At what pressure does the mean nearest-neighbour distance of InCo4Bi (P-6m2) reach 2.4576 Å, within 0.0020 Å? We answer this with PBEsol calculations in VASP 6.6.1. Only a fixed set of settings can be run: 0, 3, 6 and 12 GPa.

Our first setting is 3 GPa. It gives 2.4613 Å. With the value too high, we look to what we know: pressure usually brings the atoms closer together. This points to 12 GPa, which gives 2.4331 Å. Now we know the target lies between 3 GPa and 12 GPa. The next run is at 6 GPa. It gives 2.4524 Å. The target of 2.4576 Å is bracketed by 3 GPa and 6 GPa, which are neighbouring settings. Both results still fall outside the tolerance. We report 3 GPa as the closest, with 2.4613 Å. If we draw a straight line between the two results, the target sits at about 4.2 GPa.